PBE calculations in VASP are run one candidate at a time to find which of 12 crystals that contain strontium has a bulk modulus of 65 GPa, within 6 GPa.

Each candidate's mean nearest-neighbour distance, known from earlier calculations, is given in the following table.

```
candidate,structure,mean nearest-neighbour distance (Å)
SrPbF4,R-3m,2.55
BaSrHf2O6,Fm-3m,2.26
SrSi2,CdI2 type,2.68
SrCl2,fluorite,3.05
BaSr2Ti3O9,P-3m1,2.14
SrBr2,fluorite,3.23
Sr4P2O,I4/mmm,2.71
Ba3SrCl4F4,I4mm,2.79
SrS,rock salt,3.03
SrI2,fluorite,3.49
Sr5Ca3,I4/mmm,4.13
SrF2,fluorite,2.54
```

The choice is guided by earlier results for crystals that contain strontium: those with a larger mean nearest-neighbour distance mostly have a lower bulk modulus.

Starting with Sr4P2O, the bulk modulus comes out as 50 GPa. Since the result is too low, SrF2 is chosen for its smaller mean nearest-neighbour distance (2.54 Å). It gives 65 GPa. That value lies within the tolerance, and the search among crystals ends here after two runs.